Which of these 11 crystals of space group I4_1/amd reaches a band gap of 0.9 eV, to within 0.2 eV? To find out, we run SCAN calculations in VASP 6.6.1, one crystal after another.

Here is the mean nearest-neighbour distance for each candidate, as found in earlier calculations.

| candidate | mean nearest-neighbour distance (Å) |
|---|---|
| ZrO2 | 2.071 |
| LiScO2 | 2.101 |
| GeO2 | 1.876 |
| LiTlO2 | 2.255 |
| AgReS4 | 2.193 |
| LiGaO2 | 1.968 |
| HfO2 | 2.041 |
| SnO2 | 2.054 |
| LiInO2 | 2.167 |
| Si2Sn | 2.458 |
| TlReS4 | 2.321 |

Earlier results for crystals of space group I4_1/amd show that those with a larger mean nearest-neighbour distance mostly have a smaller band gap. This guides which candidate to try next.

The first candidate is LiScO2, and its band gap comes out at 4.5 eV. The result is above the target. Next is Si2Sn, whose mean nearest-neighbour distance is larger at 2.458 Å, and it comes out at 0.3 eV. The result is below the target. Next is TlReS4, whose mean nearest-neighbour distance is smaller at 2.321 Å, and it comes out at 0.8 eV. This is the crystal we were looking for, and the search ends here.